The task is to find, among 12 crystals of space group R-3c, one whose mean nearest-neighbour distance is 2.61 Å within 0.03 Å. Candidates are calculated one by one with PBEsol, using SIESTA.

For every candidate the mean atomic mass is known in advance. The values are given below.

| candidate | mean atomic mass (u) |
|---|---|
| Ag2F3 | 54.55 |
| NiBr3 | 74.60 |
| LiOsO3 | 49.03 |
| AlInO3 | 37.96 |
| LaGaO3 | 51.33 |
| Ag2Cl3 | 64.42 |
| NiBiO3 | 63.13 |
| LaAlO3 | 42.78 |
| TaAgO3 | 67.36 |
| Ga2O3 | 37.49 |
| LaCoO3 | 49.17 |
| Au2Cl3 | 100.06 |

Among crystals of space group R-3c, a higher mean atomic mass has mostly gone together with a larger mean nearest-neighbour distance in earlier results, and the search makes use of this.

1. We begin with NiBr3, which gives 2.43 Å.
2. With the last value too low, Au2Cl3 is taken next, as its mean atomic mass (100.06 u) is higher. The calculation yields 2.62 Å.

The crystal sought is therefore this one, found within the tolerance of the target after two runs.